Finding the biaxial strain in the (010) plane that gives Ag5SbS4 (Cmc2_1) the wanted in-plane stress

This search looks for the biaxial strain in the (010) plane that gives Ag5SbS4 (Cmc2_1) an in-plane stress of 0.9 GPa, within 0.1 GPa. All runs use PET-OMAD-S in UPET 0.3.1. Only a fixed set of settings is available for runs, namely -2, -1, +1 and +2 %.

Starting at +1 %, we get 0.4 GPa. So far the result is too low. The physics helps here: more stretching needs more tensile stress. Following that, we go to +2 %, which gives 0.9 GPa. This is close enough to the target of 0.9 GPa, which ends the search after two runs.